Which of the crystals of four elements has the minimum direct gap we want?

Our task is to find, among 15 crystals of four elements, a crystal whose minimum direct gap is 1.0 eV, within 0.1 eV. We use LDA+U in VASP 6.6.1 and calculate one candidate after another. The crystal structures themselves come from an earlier relaxation with PBE, a separate method. Before we start, the table shows the known mean atomic mass of every candidate.

| candidate | structure | mean atomic mass (u) |
|---|---|---|
| Cu2Ag2BrCl3 | Pmm2 | 66.14 |
| Ca2ZrTiO6 | P4/mmm | 31.52 |
| ZrTiPb2O6 | P4/mmm | 64.95 |
| BaSrTi2O6 | Fm-3m | 41.67 |
| Sr2ZrTiO6 | P4/mmm | 41.03 |
| KNaTe2H2 | Pm | 53.22 |
| Sr2TiPbO6 | Amm2 | 52.63 |
| ZnSnAsP | Cc | 72.50 |
| KLiTe2H2 | Pm | 50.54 |
| TaNbV2O10 | Amm2 | 38.27 |
| Sr2HfTiO6 | Amm2 | 49.76 |
| KCuTe2H2 | Pm | 59.98 |
| BaSrTi2O6 | Pm | 41.67 |
| Ba2ZrTiO6 | P4/mmm | 50.97 |
| ZnCdHg2S4 | Cm | 88.40 |

To choose well, we use what earlier results show for crystals of four elements, namely that a higher mean atomic mass mostly comes with a smaller minimum direct gap. Our first candidate, BaSrTi2O6 (Pm), gives 2.8 eV. To bring the value down, we go to a crystal with a higher mean atomic mass: Cu2Ag2BrCl3, at 66.14 u. This gives 0.3 eV. The linear estimate from the last two results is a mean atomic mass of about 59.29 u. Among those left, KCuTe2H2 is nearest at 59.98 u, and its result is 1.0 eV. We have found our crystal, so the search is finished.